**Tuning the volume per atom of FeTeSe (Pmn2_1) by strain along [010] under uniaxial stress**

At what strain along [010] under uniaxial stress does FeTeSe (Pmn2_1) have a volume per atom of 18.969 Å³, within 0.010 Å³? PET-OMat-S runs in UPET are used to find out. At -1.5, -0.75, 0, +0.75 and +1.5 % a run is possible, and at no other setting.

At 0 %, the first result is 18.905 Å³.

The value so far is too low. Since stretching a crystal usually gives it more volume, the next setting is +1.5 %. It gives 19.049 Å³.

From the last two runs, a linear estimate gives roughly +0.67 %. +0.75 % is the nearest setting on offer, and it yields 18.973 Å³.

That is within the tolerance of the target, so the search ends.